### Target minimum direct gap for GaSe (P6_3/mmc): search over number of layers

The number of layers is sought at which GaSe (P6_3/mmc) has a minimum direct gap of 1.071 eV, to within 0.050 eV. The minimum direct gap is calculated with rev-vdW-DF2 using VASP. Prior to these calculations, the structures were relaxed with PBE+D3(BJ). Calculations are available only at the following settings: 1, 2, 3 and 4 layers.

At 2 layers, the first run yields 1.481 eV.
The result exceeds the target. To establish the direction, a second run is made at 1 layer. It gives 2.071 eV.
Moving in the opposite direction, the next run at 3 layers gives 1.210 eV, as the previous step led away from the target.
Moving further in the same direction, the next run at 4 layers gives 1.064 eV, since the last step was not sufficient.
This meets the target within the tolerance. In total, four runs were needed.